Using r2SCAN in VASP 6.6.1, we determined the strain along [1-100] under uniaxial stress required for the mean nearest-neighbour distance of ZnS (P6_3mc) to equal 2.3144 Å within 0.0009 Å. Runs are available at -3, -2, -1 and 0 % and at no other settings.

The search started at 0 %, where the value obtained was 2.3325 Å. The current result was too high, and given that stretching a crystal usually moves its atoms apart, the appropriate next setting was -2 %. This run returned 2.3199 Å. From a linear estimate through the last two runs, the target should be reached at roughly -2.9 %. At -3 %, the closest accessible setting, the value was 2.3139 Å. The search therefore converged at -3 %, with 2.3139 Å, after three runs.